Task: determine the biaxial strain in the (10-10) plane for which the volume per atom of Si4SnC5 (R3m) equals 12.056 Å³ to within 0.030 Å³, using GFN1-xTB calculations in tblite 0.8.0. Calculations can only be run at the following settings: -1.2, 0, +1.2 and +2.4 %.

We start at 0 % and obtain 11.651 Å³. The current result is too low. Given that stretching a crystal usually gives it more volume, +1.2 % is the sensible next choice, and it yields 11.860 Å³. A straight line through the last two runs reaches the target at about +2.3 %. The nearest available setting is +2.4 %, which gives 12.074 Å³. This falls within the tolerance, which ends the search.